Finding the pressure that gives GeTe (R3m) a chosen lattice parameter a

At which pressure does the lattice parameter a of GeTe (R3m) come to 4.1502 Å, within 0.0060 Å? Calculations with PBEsol in VASP 6.6.1 answer this. Runs are available only at the following settings: 0, 1.5, 3 and 4.5 GPa.

The first run, at 0 GPa, gives 4.1625 Å.
The value so far is too high. Since pressure usually shortens the lattice parameters, the next setting to try is 3 GPa, and it gives 4.1029 Å.
The results at 0 GPa and 3 GPa bracket the target. A run at 1.5 GPa, in between, gives 4.1311 Å.
The search ends without a match. Settings 0 GPa and 1.5 GPa are neighbours, and the target of 4.1502 Å falls between their results, yet both miss the tolerance. The nearer one is 0 GPa, which gives 4.1625 Å. Drawing a straight line between the two results puts 4.1502 Å at roughly 0.6 GPa.

For reference, here are all the runs described above, in the order they were carried out.

```
pressure (GPa)	a (Å)
0	4.1625
3	4.1029
1.5	4.1311
```